**Search among crystals of two elements for a given band gap**

This section searches 14 crystals of two elements for one with a band gap of 5.9 eV to within 0.2 eV, calculating the band gap of each candidate in turn with PBEsol+D3(BJ) in VASP.

The candidates and their volume per atom, taken from earlier calculations:

| candidate | volume per atom (Å³) |
|---|---|
| CdTe (zinc blende) | 33.0 |
| MgSe (rock salt) | 19.4 |
| BaF2 (fluorite) | 18.8 |
| AlP (wurtzite) | 20.0 |
| MgCl2 (P6_3/mmc) | 24.8 |
| Al2O3 (R-3c) | 8.4 |
| GaSe (P6_3/mmc) | 23.1 |
| CO2 (R32) | 9.1 |
| CO2 (I-4m2) | 8.0 |
| MgF2 (P6_3/mmc) | 12.8 |
| SnS2 (CdI2 type) | 21.2 |
| CdSe (wurtzite) | 27.4 |
| La2O3 (P-3m1) | 15.5 |
| MgCl2 (CdI2 type) | 20.9 |

Among crystals of two elements, a larger volume per atom mostly goes with a smaller band gap, according to earlier results. The choice of the next candidate follows this trend.

Run 1: SnS2, band gap 1.0 eV. Below target, so the next choice is CO2 (I-4m2), with a smaller volume per atom of 8.0 Å³. It yields 7.6 eV. The straight line through the two latest results reaches the target near a volume per atom of 11.4 Å³. The nearest candidate left is MgF2, at 12.8 Å³, which gives 5.6 eV. A straight line through the last two results puts the target at a volume per atom of about 12.1 Å³. Of the remaining candidates, CO2 (R32) comes nearest (9.1 Å³). It gives 5.8 eV. This meets the target within the tolerance, and the search among the crystals ends here.